Locating the pressure at which NbB2 (P6/mmm) reaches the wanted lattice parameter a

Goal: find the pressure at which the lattice parameter a of NbB2 (P6/mmm) reaches 3.0836 Å, within 0.0010 Å. We run rSCAN calculations in VASP. We can run the calculations only at 0, 2.5, 5 and 10 GPa.

First run at 0 GPa: 3.0984 Å. The value so far is too high. Since pressure usually shortens the lattice parameters, the next run moves to 5 GPa, which gives 3.0832 Å. Done after two runs: 5 GPa yields 3.0832 Å, close enough to 3.0836 Å. An interpolation between the runs puts an exact 3.0836 Å near 4.87 GPa.